Task: find the pressure at which the volume per atom of ZrZnAgC2 (I-4m2) reaches 17.8 Å³ within 0.1 Å³, using MACE-MPA-0 calculations in MACE 0.3.16. Only the settings 0, 1.5, 3 and 6 GPa are available for runs.

The run at 0 GPa comes out at 19.2 Å³. The current value is too high. As pressure lowers the volume per atom, 3 GPa is the setting to try next. It gives 18.4 Å³.

A straight line through the last two runs reaches the target near 5.2 GPa. The nearest available setting, 6 GPa, gives 17.8 Å³. The result is close enough to 17.8 Å³, so the search is complete after three runs.